### Candidates among crystals that contain silicon for a specified maximum zone-centre phonon frequency without LO shift

The aim is to find, among 10 crystals that contain silicon, a crystal with a maximum zone-centre phonon frequency without LO shift of 386.0 cm⁻¹, to within 20.0 cm⁻¹. Each candidate is calculated in turn with MACE-MPA-0 in MACE.

Known values of the mean atomic mass for the candidates:

\begin{tabular}{lrr}
\hline
candidate & structure & mean atomic mass (u) \\
\hline
NbSiSnC & P3m1 & 62.9 \\
Y2SiGeO7 & Pm & 35.5 \\
Cu2HgSiTe3Se & Cm & 102.2 \\
PdPtSi2 & P2\_1/m & 89.4 \\
Ti3W2Si3 & P6\_3/mcm & 74.4 \\
CdCu2SiSe4 & Ama2 & 72.9 \\
CoSi & P2\_13 & 43.5 \\
Li4Hg2SiGeO8 & Pm & 41.1 \\
ScTiInSiO7 & P1 & 31.6 \\
LiTbSi & half-Heusler & 64.7 \\
\hline
\end{tabular}

Guide for the choice: in earlier results for crystals that contain silicon, crystals with a higher mean atomic mass have mostly had a lower maximum zone-centre phonon frequency without LO shift.

1. Starting with CoSi, I obtain 413.3 cm⁻¹.
2. Above the target, so the next candidate should have a higher mean atomic mass. NbSiSnC, at 62.9 u, gives 738.1 cm⁻¹.
3. Against the rule of thumb, NbSiSnC moved the value away from the target. The mean atomic mass does not decide everything. We need a lower value, so we choose Cu2HgSiTe3Se with its higher mean atomic mass of 102.2 u. It gives 330.2 cm⁻¹.
4. Drawing a straight line through the last two points, I expect the target at a mean atomic mass of roughly 96.8 u. I pick PdPtSi2 (89.4 u) and get 349.0 cm⁻¹.
5. From a straight line through the two latest results, the target lies near a mean atomic mass of 64.2 u. LiTbSi, with 64.7 u, is closest and gives 397.8 cm⁻¹.

It matches the target of 386.0 cm⁻¹, and I stop after five runs.